# A wanted minimum optical phonon frequency among crystals of space group Amm2

Target: a minimum optical phonon frequency of 93.78 cm⁻¹, within 3.00 cm⁻¹. Candidates: 12 crystals of space group Amm2. I calculate them one by one with r2SCAN, in VASP.

From previous calculations, the candidates have the following volumes per atom:

| candidate | volume per atom (Å³) |
|---|---|
| Ge7Pb | 25.1 |
| AlIn3SbP3 | 26.5 |
| CsNO | 21.0 |
| Ga3InAs4 | 24.2 |
| CsSN | 26.1 |
| CsCN | 25.6 |
| Si7Ge | 20.4 |
| AlGaIn2Sb4 | 32.1 |
| In4AsP3 | 26.4 |
| Al4AsP3 | 21.1 |
| K2PtI3Br | 40.1 |
| ZrSi3C4 | 11.8 |

I rely on a trend seen in earlier results for crystals of space group Amm2: a larger volume per atom usually means a lower minimum optical phonon frequency.

Starting with Ge7Pb: 28.90 cm⁻¹. Below target. The next choice is ZrSi3C4, with a smaller volume per atom of 11.8 Å³, giving 156.71 cm⁻¹. A straight line through the last two results puts the target at a volume per atom of about 18.3 Å³. Of those left, Si7Ge comes nearest, at 20.4 Å³. It gives 91.91 cm⁻¹. This crystal meets the target. Done after three runs.